**A target electron affinity among single layers**

The aim is to find, among 10 single layers, one with an electron affinity of 4.2 eV, within 0.1 eV. Candidates are calculated one after another with PBE+SOC in GPAW 26.7.0. Before these calculations, the structures had been relaxed with PBE.

The table below gives the band gap of every candidate, taken from earlier calculations.

| candidate | band gap (eV) |
|---|---|
| VReMo2S8 | 1.298 |
| Sb2S3 | 0.610 |
| V3ReS8 | 0.179 |
| GeSnSe4 | 0.283 |
| TiSnS4 | 0.263 |
| WMoSe4 | 1.274 |
| WMoS4 | 1.538 |
| WMoSe2S2 | 1.390 |
| Sb2Te3 | 0.350 |
| Sb2Se3 | 0.424 |

The search relies on a trend seen in earlier results for single layers. Those with a larger band gap mostly have a smaller electron affinity.

1. For a start, Sb2S3 is taken. Its electron affinity is 5.3 eV.
2. Since the value is too high, VReMo2S8 is chosen next for its larger band gap, 1.298 eV. It gives 4.5 eV.
3. Too high. The search moves to a larger band gap and takes WMoS4 (1.538 eV). Its result is 4.2 eV.

This is the crystal the search was aiming for.